Question: at which biaxial strain in the (001) plane does AlGaIn2O6 (Cm) reach a density of 6.112 g/cm³, to within 0.020 g/cm³? The answer comes from PET-OMAD-S calculations run in UPET. We only have calculations at -1.6, -0.8, 0, +0.8 and +1.6 %, so those are the settings to choose from.

Starting at 0 %, we get 6.149 g/cm³. So far the result is too high. We know that stretching a crystal usually lowers its density, so the search moves to +1.6 %. That run gives 5.993 g/cm³.

With the target between the values at 0 % and +1.6 %, the next run goes to +0.8 % and comes out at 6.071 g/cm³. The results for 0 % and +0.8 % bracket the target of 6.112 g/cm³, and there is no setting between them. Neither is within the tolerance, so the search stops without a match. The nearest result is 6.149 g/cm³, from 0 %. Connecting the two results by a straight line, the target is met at about +0.38 %.